We look for a crystal among 16 crystals that contain nitrogen with an elastic constant C44 of 161 GPa. A result within 6 GPa counts. Each candidate is calculated on its own with PET-OMAD-S in UPET 0.3.1.

Earlier calculations give the formation energy for each candidate. They are listed in the table below.

| candidate | formation energy (eV/atom) |
|---|---|
| TaWMoN3 (P3m1) | -0.7337 |
| InAlN2 (I-42d) | -0.7310 |
| Al2PN (R-3m) | -0.5573 |
| Al3PN2 (I-4m2) | -0.9587 |
| TaNbN2 (P4/mmm) | -1.1413 |
| MgZn2N2 (P-3m1) | -0.2885 |
| InBPN (R3m) | -0.2240 |
| HfTa3CN3 (Pm-3m) | -1.2133 |
| AlGa2In2N5 (I-4m2) | -0.4991 |
| TaNb3V2N6 (P-62m) | -1.3298 |
| HfV3N4 (Pm-3m) | -1.3017 |
| Zr2Hf2TiN5 (I4mm) | -1.9330 |
| Hf5TaCN5 (P3m1) | -1.6728 |
| Pt2NCl (P-4m2) | 0.3141 |
| HfNbV2N4 (P-6m2) | -1.3734 |
| Zr3Nb2N5 (R-3m) | -1.6498 |

Earlier results for crystals that contain nitrogen show a trend. Those with a higher formation energy mostly have a lower elastic constant C44. I used this to choose the next candidate.

We start with Pt2NCl. The result is 7 GPa.

This is too low. So we pick a crystal with a lower formation energy: HfNbV2N4, with -1.3734 eV/atom. It gives 134 GPa.

A straight line through the last two results puts the target at a formation energy of about -1.7322 eV/atom. Of the crystals left, Hf5TaCN5 comes closest, at -1.6728 eV/atom. It gives 198 GPa.

A linear estimate from the last two results gives a formation energy of about -1.4997 eV/atom. Zr3Nb2N5 is the closest of the remaining candidates, with -1.6498 eV/atom. It gives 187 GPa.

At this point no candidate is left to try in the expected range. The search rule and the earlier results put the formation energy of the wanted crystal between -1.6498 eV/atom and -1.3734 eV/atom. The closest we found was Zr3Nb2N5, at 187 GPa. The search ends without a crystal that fits.